### Adjusting the share of Ta replaced by Hf until Ta6In5 (P6_3/mmc) has the wanted bulk modulus

At what share of Ta replaced by Hf does Ta6In5 (P6_3/mmc) reach a bulk modulus of 115.2 GPa, to within 1.0 GPa? I run SevenNet-0 calculations in SevenNet 0.13.0 to answer that. I can run the calculations at 0, 25, 66.7, 75 and 100 % and at no other settings.

My first run is at 75 %. It gives 112.1 GPa.

The value is too low. With only one run I cannot tell the direction, so I try 66.7 % next and get 115.9 GPa. That is within the tolerance, and the search stops here.